At which pressure does the lattice parameter b of ZrHfO4 (Cmmm) reach 6.841 Å, within 0.008 Å? This is determined by calculations with SevenNet-0+D3(BJ) in SevenNet. The available settings are limited to 0, 4, 8 and 12 GPa.

The first run is made at 0 GPa. Result: 6.894 Å. Result so far: too high. It is known that pressure usually shortens the lattice parameters. Accordingly, 4 GPa was run next and gave 6.837 Å.

This meets the target of 6.841 Å within the tolerance. No further runs were made. Interpolation between the runs puts the exact value of 6.841 Å at about 3.72 GPa.